### Screening crystals of space group I-4m2 for a target elastic constant C12

This section describes a search among 13 crystals of space group I-4m2 for one whose elastic constant C12 equals 67 GPa, within 4 GPa. Each candidate is calculated individually with PET-OMAD-S in UPET. Values of the mean nearest-neighbour distance from earlier calculations are available for each candidate and are shown in the table below.

```
candidate   mean nearest-neighbour distance (Å)
Al3AsN2                                  2.0182
YAl2In2N5                                2.0307
TiSiC                                    1.9284
B3SbAs2                                  2.1132
Al2GaSb2As                               2.5678
ZrGeO4                                   1.9292
Al2In3P5                                 2.4592
Zn3Te2S                                  2.4970
AlIn2SbAs2                               2.5972
Al2InSbP2                                2.4692
Ge4SnC                                   2.3072
Al7SbAs6                                 2.4780
Cd2HgSe3                                 2.6373
```

For crystals of space group I-4m2, previous results indicate that the elastic constant C12 is mostly lower where the mean nearest-neighbour distance is larger. The next candidate is chosen on this basis.

For B3SbAs2, the first crystal considered, the calculation gives 33 GPa. This is too low, so a crystal with a smaller mean nearest-neighbour distance is chosen next: TiSiC, with a mean nearest-neighbour distance of 1.9284 Å. It gives 114 GPa. The straight line through the two latest results reaches the target at a mean nearest-neighbour distance near 2.0356 Å. YAl2In2N5, whose mean nearest-neighbour distance of 2.0307 Å is the closest among those left, gives 69 GPa. This is the crystal that was sought, and the search concludes here.